### A screen of crystals that contain oxygen by effective electron mass

In this part we want to find which of 11 crystals that contain oxygen has an effective electron mass of 0.56 mₑ, within 0.03 mₑ. The effective electron mass is calculated for one candidate at a time with PBEsol in Quantum ESPRESSO. The table below lists the minimum direct gap of each candidate, taken from earlier calculations.

```
candidate           minimum direct gap (eV)
Mg2HfTiO6 (Fm-3m)                      1.25
CaTiO3 (P4mm)                          2.89
La2Zr2O7 (Fd-3m)                       3.87
HfGeO4 (P2/c)                          3.52
Ca2OF2 (Cmmm)                          3.31
GaIn3Cu4O8 (P2/m)                      0.43
Hf3GeO8 (Immm)                         2.22
Mg3Zn4O7 (Imm2)                        1.58
ScIn3Cd2O8 (R-3m)                      1.50
NaNbSO2 (P4/mmm)                       0.92
Li2TiGeO5 (P4/nmm)                     3.89
```

Among crystals that contain oxygen, earlier results show that a larger effective electron mass is mostly found where the minimum direct gap is larger. This guided our choice. We started with GaIn3Cu4O8, which gives 0.49 mₑ. The result is too low. NaNbSO2, with a minimum direct gap of 0.92 eV, is a candidate with a larger minimum direct gap, and it gives 0.24 mₑ. The result for NaNbSO2 is further from the target than before, which the rule of thumb did not predict. The minimum direct gap is only part of the story, and the search goes on. A result that low called for a larger minimum direct gap. The next candidate, Mg3Zn4O7, with a minimum direct gap of 1.58 eV, gave 0.25 mₑ. The value is below the target, so we picked Hf3GeO8, which has a larger minimum direct gap (2.22 eV). Its result is 0.54 mₑ. So this is the crystal we were looking for.